The task is to pick, from 16 crystals of space group R-3m, a crystal with a Debye temperature of 357 K within 9 K. We calculate the Debye temperature with EAM in LAMMPS, one candidate at a time.

We begin from the volume per atom of each candidate, known from earlier calculations and shown in the table below.

```
candidate  volume per atom (Å³)
Pd5Pt3                    14.66
FeCo2Ni                   11.15
AgAu4                     16.92
Ta3Mo2                    17.01
Fe5Co4Ni                  11.40
CoNi2Cu                   11.18
Fe6CoPt                   11.55
Ni2PdPt                   12.89
Ag4Au                     16.97
Co3Ag2                    13.69
CoCu2Ag                   13.37
Ti3Mo2                    16.81
Fe2Ni5                    10.90
CoPt                      12.91
CoCu3                     11.65
Co5Cu3                    11.36
```

Since earlier results for crystals of space group R-3m show that a larger volume per atom mostly goes with a lower Debye temperature, this trend serves as a guide in the search.

Starting with Ag4Au, we obtain 209 K. That falls short, so a crystal with a smaller volume per atom is next. For Ni2PdPt, with a volume per atom of 12.89 Å³, we find 291 K. Being below the target, this points to a smaller volume per atom, so we try FeCo2Ni at 11.15 Å³. It yields 385 K. The last two results, taken along a straight line, point to a volume per atom of about 11.67 Å³. Among those left, CoCu3 with 11.65 Å³ is nearest, and it gives 362 K. This is the crystal that was sought, so the search ends here.